We search among 13 crystals that contain boron for a crystal with a band gap of 3.217 eV, within 0.200 eV. We calculate the band gap for one candidate at a time with LDA in Quantum ESPRESSO. The geometries stem from an earlier relaxation at the r2SCAN level.

The candidates and their known mean atomic mass are as follows.

```
candidate,mean atomic mass (u)
GaInBP3 (Imm2),48.05
Fe3CoB4 (Pm),33.71
Nb3B2 (P4/mbm),60.07
Al5B2N7 (R3m),18.18
B3As2P (Imm2),35.54
LaNi3B2 (P6/mmm),56.10
B6AsP5 (Cm),24.55
AlBSb2 (R3m),70.33
LiSiBO4 (I-4),15.69
AlBP2 (R3m),24.93
AlB2N3 (Cc),15.10
Pt2B (P4/mmm),133.66
LaScB2O6 (R-3),30.15
```

The choice of candidates follows a trend seen in earlier results for crystals that contain boron. In these, a higher mean atomic mass usually comes with a smaller band gap.

Nb3B2 comes first, with a calculated band gap of 0.000 eV. This is too low, so we turn to a crystal with a lower mean atomic mass: AlB2N3, with a mean atomic mass of 15.10 u, gives 3.213 eV. With this result inside the tolerance, the search identifies this crystal and concludes after two runs.